Which strain along [100] under uniaxial stress brings Si4GeSnN8 (Pm) to the wanted uniaxial stress?

We calculate the uniaxial stress of Si4GeSnN8 (Pm) with PET-OMAD-S in UPET 0.3.1 at several values of the strain along [100] under uniaxial stress, and stop when it reaches 4.43 GPa within 0.40 GPa. At present the workflow accepts just the settings -2.4, -1.2, +1.2 and +2.4 %.

At +1.2 %, the first calculation yields 2.13 GPa. The last run leaves the value too low. It is known that more stretching needs more tensile stress. Accordingly, the next run takes +2.4 %, giving 4.33 GPa. This lies within the tolerance, and the search closes after two runs.